Searching crystals that contain niobium for a crystal with a wanted effective hole mass

Among 13 crystals that contain niobium, we look for an effective hole mass of 1.46 mₑ, allowing 0.09 mₑ. Candidates are calculated one after another with PBEsol in Quantum ESPRESSO 7.5. Earlier calculations give the band gap of each candidate, listed below.

| candidate | structure | band gap (eV) |
|---|---|---|
| Nb2SnO6 | P-3m1 | 1.053 |
| Nb2O5 | C2/c | 2.595 |
| TaNbAl2O8 | Imm2 | 2.285 |
| Li2TaNbO6 | P4/m | 2.042 |
| Ba3NbGa3Si2O14 | P321 | 3.550 |
| NbInO4 | C2/m | 3.556 |
| NbAlO4 | P2_1/c | 1.686 |
| TaNbO5 | Pmn2_1 | 2.084 |
| LiLaNb2O7 | I-4m2 | 1.592 |
| NbAg3Te3S | R3m | 0.894 |
| NbAlO4 | I-4m2 | 1.761 |
| LiNbS3 | R-3 | 0.905 |
| MgNb2O6 | P4_2/mnm | 2.239 |

We are guided by a trend from earlier results for crystals that contain niobium: a larger band gap mostly comes with a larger effective hole mass.

The first result, for NbAlO4 (P2_1/c), is 1.59 mₑ. The value is above the target. The next candidate should have a smaller band gap. LiLaNb2O7 has 1.592 eV, and it gives 1.50 mₑ. With this result the crystal meets the target of 1.46 mₑ, and we stop after two runs.